**Mean nearest-neighbour distance of Si3Ge5 (P3m1) as a function of pressure**

Goal of this search: a mean nearest-neighbour distance of 2.427 Å for Si3Ge5 (P3m1), with a tolerance of 0.001 Å. The setting varied is pressure. Calculations use PBE in GPAW 26.7.0. Each run must use one of the listed settings. These are 0, 0.5, 1, 1.5 and 2 GPa.

Run one is at 1 GPa. It yields 2.422 Å. We know that pressure usually brings the atoms closer together. The current value is too low. This points to 0 GPa as the next setting. The result is 2.433 Å.

By a straight line through the last two points, the target lies at about 0.55 GPa. The run at 0.5 GPa, the nearest setting, gives 2.428 Å. This is within the tolerance. The search ends.